Sought is the share of N replaced by O that brings the lattice parameter a of YSc2InN4 (P2/m) to 5.649 Å, to within 0.002 Å, as calculated with PET-MAD-S 1.6 in UPET. Runs can be done only at 0, 6.25, 12.5 and 25 %.

To begin, 25 % is tried, giving 5.686 Å. Result of the first run: too high, at an extreme setting. That leaves the settings on one side only. Next: 12.5 %, which gives 5.676 Å.

Since the last step helped but fell short, 6.25 % comes next. It gives 5.663 Å. Further in the same direction, at 0 %, the result is 5.650 Å. Here the result meets the target of 5.649 Å within the tolerance, and the search is finished.